Among 9 crystals that contain germanium, we look for a crystal whose volume per atom equals 18.9 Å³ within 0.5 Å³. Each candidate is calculated in turn with LDA in VASP.

For every candidate, the mean atomic mass is already known and appears in the following table.

| candidate | structure | mean atomic mass (u) |
|---|---|---|
| GeO2 | fluorite | 34.88 |
| Ru4Si3Ge | R3 | 70.15 |
| Hg2GeSe4 | Ama2 | 112.81 |
| V3Ge | Cu3Au type | 56.36 |
| Zn4Si3GeP8 | P-4 | 41.64 |
| PdPt3Si2Ge2 | Pm | 111.64 |
| SiGeSnO6 | P2 | 35.05 |
| GeSb | P4/mmm | 97.19 |
| GeSn | Imm2 | 95.67 |

We rely on earlier results for crystals that contain germanium, in which a higher mean atomic mass mostly accompanies a larger volume per atom, to select among the candidates. The search begins with SiGeSnO6, which yields 16.9 Å³. To bring the value up, we select Zn4Si3GeP8, whose mean atomic mass of 41.64 u is higher, and obtain 18.6 Å³. With this result, the search finds the crystal that matches the target of 18.9 Å³.